At what biaxial strain in the (0001) plane does the volume per atom of VW3Se3S5 (P3m1) reach 19.35 Å³, within 0.04 Å³? We answer this with calculations using rev-vdW-DF2 in VASP. Only the following settings are available for runs: 0, +1, +2 and +3 %.

A first calculation at 0 % yields 18.75 Å³. Our current result is too low. We know that stretching a crystal usually gives it more volume, and this tells us to move to +1 %. There the value is 19.04 Å³. From a straight line through the last two points we estimate +2.1 %. The closest setting available is +2 %, giving 19.34 Å³. Since this is within the tolerance, the search is finished after three runs.

Here is the full list of runs from this exercise, kept in the order of calculation.

| strain (%) | volume per atom (Å³) |
|---|---|
| 0 | 18.75 |
| 1 | 19.04 |
| 2 | 19.34 |